For MgF2 (rutile), the question is which strain along [100] under uniaxial stress yields a maximum zone-centre phonon frequency without LO shift of 506.0 cm⁻¹, within 0.4 cm⁻¹. The answer is sought through WC calculations performed with SIESTA. Only the settings -4.5, -3, -1.5 and 0 % are accessible to the calculations.

At 0 %, the initial calculation yields 510.3 cm⁻¹. An extreme setting was used for the first run, and the resulting value exceeded the target. The remaining settings all lie on one side of it. Of these, -1.5 % came next and gave 506.2 cm⁻¹. This meets the target within the tolerance. The search concludes after two runs.